# A target effective hole mass among crystals that contain cadmium

Which of 10 crystals that contain cadmium has an effective hole mass of 0.53 mₑ, within 0.01 mₑ? Candidates are calculated one at a time with r2SCAN using GPAW. Previously calculated values of the band gap are shown below. Each row is one candidate.

| candidate | structure | band gap (eV) |
|---|---|---|
| Cd3Se2S | Cm | 1.1 |
| Mg2CdWSe6 | Imm2 | 0.4 |
| MgCdHgTe3 | Imm2 | 1.1 |
| ZnCdHgSe3 | P3m1 | 0.4 |
| MgCdHg2S4 | Pmm2 | 1.1 |
| BeCd2SeS2 | Imm2 | 2.0 |
| Mg2Zn2Cd4Te5Se3 | Pm | 1.2 |
| Mg2CdSe2S | Imm2 | 2.6 |
| Y2CdSe4 | spinel | 1.1 |
| MgZrCdGeO6 | R3 | 3.7 |

For crystals that contain cadmium, earlier data link band gap and effective hole mass. A larger band gap mostly comes with a larger effective hole mass. The search follows this link.

The first candidate is MgCdHg2S4. Its effective hole mass comes out as 0.33 mₑ. The result is below the target. The next candidate should have a larger band gap. That is Mg2Zn2Cd4Te5Se3, at 1.2 eV, which gives 0.31 mₑ. Mg2Zn2Cd4Te5Se3 did not follow the tendency. Its result is further from the target. The band gap is not the whole story, and the search goes on. Since the result is below the target, we pick BeCd2SeS2 with its larger band gap of 2.0 eV. That gives 0.38 mₑ. A linear estimate from the last two results points to a band gap near 3.7 eV. The closest remaining candidate is MgZrCdGeO6 (3.7 eV). Its result is 1.94 mₑ. The value is too high. The next crystal, Mg2CdSe2S, has a smaller band gap of 2.6 eV. The result is 0.53 mₑ. This crystal reaches 0.53 mₑ within the tolerance. The search stops here.